Calculations with optB88-vdW in SIESTA are used to find out at which biaxial strain in the (010) plane the density of FeCoNiPt (Pmmm) equals 12.24 g/cm³, to within 0.01 g/cm³. Only the settings -1.6, -0.8, 0, +0.8 and +1.6 % can be computed.

A first run is made at 0 %. It gives 12.30 g/cm³. Because stretching a crystal usually lowers its density, and the value so far is too high, the workflow moves to +1.6 %. This run gives 12.18 g/cm³.

A straight line through the last two runs reaches the target at about +0.80 %. The nearest available setting is +0.8 %, which gives 12.24 g/cm³. The search is complete after three runs, because this value is within the tolerance.